Adjustment of the pressure for a chosen lattice parameter c of Nb5CN4 (R-3m)

This section determines the pressure at which Nb5CN4 (R-3m) has a lattice parameter c of 37.67 Å, to within 0.03 Å, using PBEsol calculations in the unnamed plane-wave code. Only a fixed set of settings could be run, namely 0, 5, 10 and 20 GPa.

The first run, at 0 GPa, gave 38.02 Å.

The last result was too high, and because pressure usually shortens the lattice parameters, the following run used 10 GPa. It returned 37.67 Å.

This falls within the tolerance, and the search was complete.